Search over share of S replaced by Se for a chosen lattice parameter c of NiCuS2 (P3m1)

At which share of S replaced by Se does the lattice parameter c of NiCuS2 (P3m1) reach 16.77 Å, within 0.06 Å? I answer this with r2SCAN calculations in the unnamed code. Runs are possible at 0, 16.7, 50, 83.3 and 100 %, and at no settings outside this list.

The run at 83.3 % comes first and gives 17.63 Å. Too high so far. I need a second point to see the direction, and the run at 50 % gives 17.11 Å. From the last two runs, a linear estimate gives roughly 28 %. I use 16.7 %, as close as the settings allow, and get 16.73 Å. The value is within the tolerance, which completes the search in three runs.